## Which biaxial strain in the (001) plane gives InTe (rock salt) the desired in-plane stress

We seek the biaxial strain in the (001) plane that brings the in-plane stress of InTe (rock salt) to 0.7 GPa. The tolerance is 0.1 GPa. Calculations use LDA in the unnamed code. Calculations are available only at -1, -0.5, +0.5 and +1 %.

At -0.5 %, the result is -0.6 GPa. Because more stretching needs more tensile stress, a result that is too low points to +0.5 %. That setting gives 0.5 GPa. The last step went the right way but not far enough. The next run, at +1 %, gives 1.0 GPa. Between the neighbouring settings +0.5 % and +1 %, the result passes through the target of 0.7 GPa. Neither setting is within the tolerance. The nearest result is 0.5 GPa at +0.5 %. By linear interpolation, the target would be reached at about +0.70 %.